**Transverse speed of sound of SiS2 (I-42d) as a function of biaxial strain in the (001) plane**

The biaxial strain in the (001) plane at which SiS2 (I-42d) attains a transverse speed of sound of 2.877 km/s, within 0.006 km/s, is sought through calculations with PBEsol in Quantum ESPRESSO 7.5. The runs are restricted to -4.5, -3, -1.5 and 0 %.

Run one, at −3 %, gives 2.912 km/s. To learn which way lowers the value, which is too high, a second run at −1.5 % follows, with 2.875 km/s. This is within the tolerance of the target, and the search ends. Interpolation between the runs places the exact value of 2.877 km/s at about −1.58 %.